### Screening crystals that contain titanium for a target band gap

The aim here is to find which of 12 crystals that contain titanium has a band gap of 1.96 eV within 0.10 eV, calculating the band gap with AM05 in Quantum ESPRESSO for one candidate at a time.

The candidates are listed below together with their mean atomic mass, known in advance.

```
candidate,structure,mean atomic mass (u)
TiO2,fluorite,26.62
TiTaN2,P-3m1,64.21
TiSnO4,F-43m,38.43
Ti5Si3,P6_3/mcm,40.45
TiGaFeCo,F-43m,58.09
Ti2N,CdI2 type,36.58
TiNbRu2,P4/mmm,85.73
TiO2,P6_222,26.62
TiO2,rutile,26.62
BaTiO3,cubic perovskite,46.64
SrTiO3,I4/mcm,36.70
PbTiO3,cubic perovskite,60.61
```

Since earlier results for crystals that contain titanium mostly pair a higher mean atomic mass with a smaller band gap, candidates were chosen with this in mind.

The first calculation, for TiGaFeCo, gives a band gap of 0.00 eV. Since the result lies below the target, the next candidate has a lower mean atomic mass. It is SrTiO3, at 36.70 u, and it gives 1.96 eV. This is the crystal the search was looking for, so no further candidates were examined.